The density of states near the Fermi level of films that contain zirconium and the search for a match

The task is to find which of 8 films that contain zirconium has a density of states near the Fermi level of 0.924 states/eV per atom, give or take 0.020 states/eV per atom. Each candidate is calculated in turn with PBE, using VASP.

Earlier calculations already provide the mean nearest-neighbour distance of each candidate, as listed below.

| candidate | crystal structure | film | mean nearest-neighbour distance (Å) |
|---|---|---|---|
| ZrHf2CN2(010) | Imm2 | 4.6 Å | 2.2195 |
| ZrAl3(100) | – | 8 Å, Al at the surface | 2.7825 |
| ZrTaMo(010) | Cmmm | 6.9 Å | 2.7058 |
| ZrHfC2(11-20) | R-3m | 5.0 Å | 2.2728 |
| ZrWC(11-20) | P3m1 | 7.9 Å | 2.1199 |
| ZrCuSiAs(100) | P4/nmm | 5.5 Å | 2.5437 |
| ZrNi(010) | Cmcm | 10.0 Å | 2.6390 |
| ZrHfSi2(100) | – | 11 Å, Zr at the surface | 2.6215 |

The choice of candidates is guided by what earlier results show for films that contain zirconium: a larger mean nearest-neighbour distance usually comes with a higher density of states near the Fermi level.

Starting with ZrTaMo(010), we find a density of states near the Fermi level of 1.518 states/eV per atom. This is too high, so the next candidate should have a smaller mean nearest-neighbour distance: ZrHf2CN2(010), with 2.2195 Å. It gives 0.478 states/eV per atom. Since the value falls short, the search moves to ZrCuSiAs(100), whose mean nearest-neighbour distance of 2.5437 Å is larger. It gives 0.646 states/eV per atom. The result is below the target. Turning to a crystal with a larger mean nearest-neighbour distance, we pick ZrNi(010) (2.6390 Å) and get 0.926 states/eV per atom. This is close enough to the target of 0.924 states/eV per atom, so this crystal is the one the search was looking for, found after four runs.